Among 8 crystals of space group C2, we look for one with an effective hole mass of 0.248 mₑ, to within 0.020 mₑ. Candidates are calculated one after another with GFN1-xTB in tblite. Earlier calculations give the band gap for each candidate, as listed below.

```
candidate    band gap (eV)
Cd2Cu3AgI8             2.6
Si5Ge6Sn               0.4
SiGe7Sn2C10            2.4
Zr3HfSe2S6             0.7
Si5SnC6                2.0
Zr3HfSe7S              0.5
Cd2CuAg3I8             2.7
Si9Ge5                 0.3
```

The choice is guided by earlier results for crystals of space group C2: in these, a larger band gap mostly comes with a larger effective hole mass.

The first candidate is Zr3HfSe2S6. Its effective hole mass comes out at 0.472 mₑ. The value is above the target. The next candidate, Si9Ge5, has a smaller band gap of 0.3 eV and yields 0.239 mₑ. The result is within the tolerance, so this is the crystal that was looked for.